Which strain along [001] under uniaxial stress gives Ge5C3 (P-43m) the wanted mean nearest-neighbour distance

The goal is the strain along [001] under uniaxial stress that brings the mean nearest-neighbour distance of Ge5C3 (P-43m) to 2.099 Å, with a tolerance of 0.001 Å. The runs use PBE in VASP. For this question, the workflow performs runs at -2, -1, 0, +1 and +2 % and at no intermediate setting.

At 0 %, the first calculation yields 2.104 Å. Because stretching a crystal usually moves its atoms apart, a result that is too high points to -1 % as the next setting. That run gives 2.099 Å. This lies within the tolerance of the target, so the search ends here.